We determine the thickness of a film with (11-20) faces at which Ti2O (CdI2 type) attains a mean nearest-neighbour distance of 2.048 Å to within 0.003 Å, using PBE in Quantum ESPRESSO 7.5. Only the settings 4.5, 6, 7.4 and 8.9 Å are admissible for the calculations.

A first calculation at 4.5 Å returns 1.989 Å. The first run used a setting at one end of the available range and gave a value below the target, so only settings on one side remain. The next run, at 7.4 Å, gives 2.034 Å. The result moved toward the target without reaching it. A run further on, at 8.9 Å, returns 2.049 Å. The search is complete after three runs, since this value matches the target within the tolerance.